The aim is to find the pressure at which Co3W (P6_3/mmc) has a density of 13.65 g/cm³, within 0.01 g/cm³. Each run is a PBEsol calculation in the unnamed code. Only the settings 0, 0.3, 0.7, 1.5, 3 and 5 GPa are available for runs.

Starting at 3 GPa gives 13.56 g/cm³.

The search moves to 5 GPa, because the value is too low and pressure raises the density. At 5 GPa the result is 13.65 g/cm³.

This matches the target within tolerance. Two runs in total.